In this part we want to find which of 11 crystals of three elements has a formation energy of −0.4249 eV/atom, within 0.0800 eV/atom. The formation energy is calculated for one candidate at a time with PBE in Quantum ESPRESSO. Here are the volumes per atom of all the candidates, as found in earlier calculations.

```
candidate  structure  volume per atom (Å³)
NaTi2O3        P-3m1                  10.5
InNi2Bi       Pmn2_1                  17.9
CsReS4      I4_1/amd                  36.4
Sc2CuAg      Heusler                  18.8
VWO5            Pmma                  11.9
AlInBi2         R-3m                  29.2
TaNbRu2       I4/mmm                  16.0
Sr3CaPb12      Im-3m                  31.9
CoPt2Si6      I4/mmm                  15.1
ScVSi2          Pmma                  15.2
NbRu3O8          R-3                  10.0
```

Earlier results for crystals of three elements show that those with a larger volume per atom mostly have a higher formation energy. We used this to guide which candidate to try.

We started with NaTi2O3, which gives −2.4230 eV/atom.

This is lower than we want, so we went to Sr3CaPb12, whose volume per atom of 31.9 Å³ is larger. We get −0.3558 eV/atom.

Since this is within the tolerance of the target, we can stop here.